Among 9 crystals that contain lead, we seek one with a volume per atom of 19.254 Å³ to within 0.500 Å³, calculating the volume per atom with revPBE in SIESTA for one candidate at a time.

Each candidate is listed below together with its mean atomic mass, which is known beforehand.

```
candidate                  mean atomic mass (u)
Ag2PbO2 (C2/c)                            90.99
Zn2CdPb (F-43m)                          112.59
Ni2AuPb (Heusler)                        130.39
Zn5Pb (R32)                               89.02
CuPbOF (P4/nmm)                           76.44
La5Pb3 (P6_3/mcm)                        164.52
PbTiO3 (P4mm)                             60.61
SiPb (rock salt)                         117.64
PbTiO3 (cubic perovskite)                 60.61
```

Among crystals that contain lead, previous calculations show that a higher mean atomic mass generally accompanies a larger volume per atom. The selection is informed by this correlation.

PbTiO3 (cubic perovskite) is calculated first and gives 12.794 Å³. As this falls short of the target, a crystal with a higher mean atomic mass is chosen next: Ag2PbO2, with 90.99 u, which gives 19.799 Å³. A linear estimate from the last two results suggests that the target corresponds to a mean atomic mass near 88.63 u. The nearest remaining candidate is Zn5Pb, with 89.02 u, which yields 19.587 Å³. This crystal thus satisfies the target, and the search ends after three runs in total.